# Identifying a crystal with a specified shear modulus among crystals of four elements

A search was undertaken among 12 crystals of four elements for a shear modulus of 45.2 GPa, within 2.0 GPa. Candidates are treated individually, with PBEsol in VASP.

The table below records the volume per atom of the candidates, taken from earlier calculations.

```
candidate,structure,volume per atom (Å³)
Cs2LiGaCl6,Fm-3m,25.2
NaAgBrCl,R3m,22.7
Ba2NiWO6,Fm-3m,12.8
BiSbTe2Se,C2,30.5
Na4SrSe2I2,P4/mmm,34.9
Mg3ZnSe3S,P4/mmm,19.1
MgZnMo2O8,P2,10.8
Al4GaAs3N2,I-4m2,17.2
Ga2SbAsN2,P3m1,17.1
Li4Zn4AsP3,P-43m,15.6
Ba2AuClO2,R-3m,25.2
CdHg2Te2S,P3m1,31.3
```

For crystals of four elements, a larger volume per atom has mostly been accompanied by a lower shear modulus in earlier results. This relation is used to direct the search.

The first candidate is Na4SrSe2I2, whose shear modulus comes out as 5.3 GPa. As the value is too low, the search moved to a smaller volume per atom, taking NaAgBrCl (22.7 Å³). The outcome was 9.8 GPa. Because the result is too low, a candidate with a smaller volume per atom followed, namely Ba2NiWO6 with 12.8 Å³. The calculated value is 74.9 GPa. From a linear estimate through the last two points, a volume per atom of about 17.3 Å³ is expected to meet the target. Al4GaAs3N2, with 17.2 Å³, lies closest, and it gave 51.0 GPa. A linear estimate from the last two results suggests a volume per atom of roughly 18.3 Å³. The closest remaining candidate is Mg3ZnSe3S, with 19.1 Å³, whose calculation yielded 45.8 GPa. This identifies the crystal sought, and no further candidates need to be examined.